Which of 9 films with (11-20) faces has a surface energy of 1.550 J/m², within 0.060 J/m²? Surface energy is calculated for one candidate at a time with PET-MAD-S 1.6+D3(BJ) in UPET.

Table: mean nearest-neighbour distance per candidate, from earlier calculations.

```
candidate	crystal structure	film	mean nearest-neighbour distance (Å)
Al3GaSb4(11-20)	R3m	4.4 Å	2.613
AlGa2InSb4(11-20)	P3m1	4.4 Å	2.632
AlInP2(11-20)	R3m	8.0 Å	2.380
In5As3P2(11-20)	R3m	8.6 Å	2.560
VAlC2(11-20)	R3m	8.1 Å	1.862
YAlN2(11-20)	R-3m	9.6 Å	1.993
Zn3Cd2S5(11-20)	R3m	5.9 Å	2.316
GaInP2(11-20)	P3m1	10.0 Å	2.384
InBSbP(11-20)	P3m1	5.9 Å	2.141
```

In earlier results for films with (11-20) faces, mean nearest-neighbour distance and surface energy mostly move in opposite directions: a larger mean nearest-neighbour distance means a lower surface energy. This informs which candidate is tried.

1. The first candidate is GaInP2(11-20). Its surface energy is 0.788 J/m².
2. The value is too low. YAlN2(11-20), whose mean nearest-neighbour distance is smaller at 1.993 Å, is calculated next and gives 2.082 J/m².
3. Fitting a straight line to the last two points gives a mean nearest-neighbour distance of about 2.154 Å. InBSbP(11-20), at 2.141 Å, is the nearest match left. It yields 0.792 J/m².

Status: no match. Expected mean nearest-neighbour distance range, from the results so far and the search rule: 1.993 Å to 2.141 Å. Untried candidates in that range: none. Closest result: YAlN2(11-20), with 2.082 J/m².